To identify a crystal with a transverse speed of sound of 1.63 km/s (tolerance 0.02 km/s) among 14 crystals that contain platinum, EAM calculations were run in LAMMPS for one candidate at a time.

The following table gives the mean atomic mass of each candidate, which was available beforehand.

| candidate | mean atomic mass (u) |
|---|---|
| FeNi2Pt (Cmmm) | 92.08 |
| Fe4Ni2PdPt (P4/mmm) | 80.28 |
| FeCoPt (Imm2) | 103.29 |
| Pd3Pt (Cu3Au type) | 128.59 |
| Al4NiPt (I422) | 60.28 |
| Co5NiPt2 (Immm) | 92.94 |
| NiCu9Pt2 (Cmmm) | 85.06 |
| Ti4Al7Pt (Pmmm) | 47.95 |
| CuPt3 (Cu3Au type) | 162.20 |
| Fe7NiPt8 (Cmmm) | 125.64 |
| Co2CuPt (Cm) | 94.12 |
| Co2NiPt (C2/m) | 92.91 |
| AgAuPt2 (Pmm2) | 173.75 |
| Fe2Ni4PdPt (Amm2) | 81.00 |

For crystals that contain platinum, previous results indicated that a higher mean atomic mass was mostly accompanied by a lower transverse speed of sound. This trend was used to choose the next candidate.

The search began with CuPt3, which gave 1.97 km/s. As the last result was too high, the search moved to a higher mean atomic mass and took AgAuPt2 (173.75 u), giving 1.62 km/s. This value agreed with the target of 1.63 km/s within the tolerance, and the crystal was taken as the one sought.